The aim here is to identify, among 11 crystals that contain germanium, a crystal whose band gap equals 1.82 eV within 0.09 eV. Candidates are calculated one after another with LDA in CP2K 2026.2. The geometries were not optimised in this step, having previously been relaxed with PBE. The table below gives the mean atomic mass of every candidate, which is known in advance.

| candidate | structure | mean atomic mass (u) |
|---|---|---|
| MgCo6Ge6 | P6/mmm | 62.59 |
| Si4Ge3Sn | P3m1 | 56.12 |
| Ge3N4 | P6_3/m | 39.13 |
| Ni4SiGeO8 | F-43m | 33.11 |
| Si2GeN4 | R3m | 26.40 |
| Si3GeSn2N8 | Pm | 36.17 |
| CoNiSi3Ge | R3m | 45.75 |
| Ge2BiSb3Te8 | R3m | 124.31 |
| ZrSi3Ge2N8 | Pm | 30.91 |
| V3Ge | Pm-3n | 56.36 |
| Si3Ge4Sn | I2_12_12_1 | 61.69 |

Among crystals that contain germanium, a higher mean atomic mass has in earlier results mostly gone together with a smaller band gap. The search draws on this tendency. The search begins with Si3GeSn2N8, whose band gap is calculated to be 1.93 eV. The result lies above the target. A candidate with a higher mean atomic mass is therefore selected, namely Ge3N4, at 39.13 u, and its calculation yields 1.79 eV. This identifies the crystal sought, and the search concludes after two runs.